Problem: for Hf3TiO8 (I-42m), which pressure brings the lattice parameter a to 4.9270 Å within 0.0050 Å? Each trial is a PBEsol calculation in Quantum ESPRESSO 7.5. Runs are possible only at 0, 4, 8, 12 and 16 GPa.

The first run, at 0 GPa, gives 4.9990 Å. The value is too high. We know that pressure usually shortens the lattice parameters, so 4 GPa is the setting to try, and it yields 4.9731 Å. A linear estimate gives about 11.1 GPa. The nearest setting that can be run is 12 GPa. It gives 4.9260 Å. The result meets the target 4.9270 Å within the tolerance, so no further run is needed.